### Finding a crystal with a given maximum zone-centre phonon frequency without LO shift among crystals that contain iodine

The aim was to find, among 12 crystals that contain iodine, one whose maximum zone-centre phonon frequency without LO shift is 65 cm⁻¹ to within 8 cm⁻¹, calculating candidates one after another with MACE-MPA-0 in MACE 0.3.16. The table gives the known mean atomic mass of every candidate.

| candidate | mean atomic mass (u) |
|---|---|
| CsTlI2 (P4/mmm) | 147.77 |
| CsCaI2Cl (P4/mmm) | 92.45 |
| Cs2AuAsI6 (P4/mmm) | 129.91 |
| BaZrPI (R3m) | 96.61 |
| Cd2AsI (R-3m) | 106.66 |
| BaI2 (Pnma) | 130.38 |
| CsLiI2 (P-3m1) | 98.41 |
| In4Se2SI (Cm) | 97.02 |
| Cs2LiInI6 (P4/mmm) | 114.90 |
| Tl2ICl (P4/mmm) | 142.78 |
| Cu3IBr2 (P-3m1) | 79.56 |
| SrCaPI (Pmm2) | 71.39 |

Earlier results for crystals that contain iodine show that those with a higher mean atomic mass mostly have a lower maximum zone-centre phonon frequency without LO shift, which guides the choice among these candidates.

The first candidate is CsCaI2Cl, whose maximum zone-centre phonon frequency without LO shift comes out as 230 cm⁻¹. The value is above the target, and the next candidate therefore has a higher mean atomic mass. For Tl2ICl, with 142.78 u, the result is 63 cm⁻¹. The result falls within the tolerance, so this is the crystal the search was looking for.